# Finding the biaxial strain in the (001) plane that gives Si2Ge3SnN8 (Pm) a target band gap

For Si2Ge3SnN8 (Pm), we look for the biaxial strain in the (001) plane that gives a band gap of 2.15 eV within 0.01 eV, using PBE calculations in CP2K 2026.2. The setup permits runs at -0.5, 0, +0.5 and +1 %. No intermediate or further settings enter the calculation.

The first run, at 0 %, gives 2.12 eV. This is too low, and one run does not show which way to go, so we make a second run at +1 %. It gives 2.02 eV. The last two runs define a line that meets the target at roughly -0.30 %. We take the nearest setting, -0.5 %, and get 2.15 eV. This lies within the tolerance, and the search ends after three runs.